At what share of Sb replaced by As does the density of Sb2Se3 (Pnma) come to 5.61 g/cm³, within 0.03 g/cm³? To find out, calculations were run with rev-vdW-DF2 in VASP. Calculations are available only at the settings 0, 37.5, 62.5, 75 and 100 %.

At 0 %, the first calculation yields 5.83 g/cm³. First run: extreme setting, value too high. Only the settings on one side remain, so 37.5 % comes next. Result: 5.60 g/cm³. Since this value is within the tolerance of the target value, no further runs are needed. Between the runs, an interpolated estimate gives about 35.9 % as the setting for exactly 5.61 g/cm³.